**Which of the sheets that contain tin has the electron affinity we want**

The question is which of 10 sheets that contain tin has an electron affinity of 2.4 eV, within 0.1 eV. I calculated the electron affinity for one candidate at a time, with r2SCAN in VASP 6.6.1. The geometries come from an earlier relaxation with rev-vdW-DF2. That is not the method behind the values here. Here is the band gap of each candidate, taken from earlier calculations.

| candidate | form | band gap (eV) |
|---|---|---|
| CdSnP2S6 | single layer | 2.2 |
| HfSnO3 | 2 layers | 2.9 |
| SnSe | single layer | 1.2 |
| SnSb2Te4 | single layer | 0.8 |
| Sn2SeS | single layer | 1.5 |
| GeSnS3 | single layer | 2.1 |
| SnPbO2 | single layer | 3.0 |
| SnO | 4 layers | 2.0 |
| GeSnSb4Te8 | single layer | 0.7 |
| PtSnP2Se6 | 2 layers | 1.0 |

I went by a trend seen in earlier results for sheets that contain tin. Those with a larger band gap mostly have a smaller electron affinity. SnO came first. Its electron affinity is 3.3 eV. The result is above the target. I moved to a crystal with a larger band gap, HfSnO3 with 2.9 eV. It comes out at 2.4 eV. That settles it, after two runs in total.